We look for the strain along [111] under uniaxial stress that brings the volume per atom of BeS (zinc blende) to 14.19 Å³, with a tolerance of 0.03 Å³. Each run uses PET-OMAD-S in UPET. Only the settings -3, -1.5, 0, +1.5 and +3 % are available for runs.

You start at -1.5 % and obtain 14.03 Å³.

So far the result is too low. We know that stretching a crystal usually gives it more volume. This tells us which side to search, and the next run uses 0 %, which gives 14.17 Å³.

That meets the target within the tolerance. The search ends here, after two runs.